**Search among crystals of four elements for a wanted formation energy**

The task was to find which of 12 crystals of four elements had a formation energy of -0.59 eV/atom, within 0.10 eV/atom. The formation energy was calculated with r2SCAN in VASP for one candidate at a time.

Earlier calculations had given the mean nearest-neighbour distance for every candidate. The values were as follows.

| candidate | mean nearest-neighbour distance (Å) |
|---|---|
| HfTi2SnO8 (P2) | 1.95 |
| NiCu3Se2S2 (Cmm2) | 2.26 |
| Si3Ge3PbC (P3m1) | 2.26 |
| AlAgHg2S4 (I-42m) | 2.38 |
| ZnCd2HgS4 (P1) | 2.44 |
| ZnAl2GeN4 (Pm) | 1.87 |
| Hg2SnTe2Se (P-3m1) | 2.99 |
| Ta2Nb3C2N3 (Amm2) | 2.23 |
| LiSiBO4 (I-4) | 1.57 |
| Sc3Al2GaN6 (Pmm2) | 2.10 |
| AlGaB2N4 (Pm) | 1.65 |
| CdHgSnSe3 (P3m1) | 2.70 |

We used a trend seen in earlier results for crystals of four elements: a larger mean nearest-neighbour distance mostly went with a higher formation energy.

First, Hg2SnTe2Se was calculated, giving a formation energy of -0.16 eV/atom. Because the last result was too high, CdHgSnSe3, with a smaller mean nearest-neighbour distance of 2.70 Å, was calculated next and gave -0.36 eV/atom. A linear estimate based on the last two results gave a mean nearest-neighbour distance of about 2.37 Å. AlAgHg2S4, with 2.38 Å, came nearest of the candidates left and gave -0.55 eV/atom. This crystal met the requirement, and no further candidates were checked.